# Picking out one of the crystals that contain magnesium by its shear modulus

We have 11 crystals that contain magnesium and want one whose shear modulus is 34.96 GPa, plus or minus 2.00 GPa. One candidate at a time, we calculate it with PET-OMAD-S in UPET 0.3.1.

The table below lists the mean nearest-neighbour distance for every candidate, taken from earlier calculations.

```
candidate            structure  mean nearest-neighbour distance (Å)
Mg2SiGeSe6                  R3                                2.466
MgPd                    P4/mmm                                2.729
MgCdO2                   I-42d                                2.032
MgO                   P4_2/mnm                                1.958
Mg2Ge             antifluorite                                2.753
KMgF3         cubic perovskite                                2.161
MgCO3                     R-3c                                1.452
MgHg2Te3                 I-4m2                                2.803
MgCd2Te3                  P3m1                                2.802
Mg2ZnHgTe3Se                Pm                                2.652
Na2Mg3Te4                P-43m                                2.874
```

The choice is guided by earlier results for crystals that contain magnesium, in which a larger mean nearest-neighbour distance mostly came with a lower shear modulus.

First we calculate MgPd. The result is 37.62 GPa.

The result is above the target, so we pick a crystal with a larger mean nearest-neighbour distance, namely MgCd2Te3 at 2.802 Å, and get 11.83 GPa.

The result is below the target, so we pick a crystal with a smaller mean nearest-neighbour distance, namely Mg2Ge at 2.753 Å, and get 35.31 GPa.

So this crystal is the match, and the search ends after three runs.